For AlGe2SbTe5 (P3m1), we look for the pressure that brings the mean nearest-neighbour distance to 2.9015 Å, allowing a tolerance of 0.0010 Å. Each run is a rev-vdW-DF2 calculation in Quantum ESPRESSO 7.5. We are restricted here to a fixed set of settings, namely 0, 0.5, 1 and 1.5 GPa.

The first run, at 1 GPa, gives 2.8938 Å.

The result is too low. Physics helps with the next choice here: pressure usually brings the atoms closer together. Following this, we move to 0 GPa, which gives 2.9101 Å.

If we draw a straight line through the last two results, it meets the target near 0.53 GPa. We therefore run at 0.5 GPa, the closest available setting, and obtain 2.9018 Å.

With this, the target of 2.9015 Å is met within the tolerance, and we stop.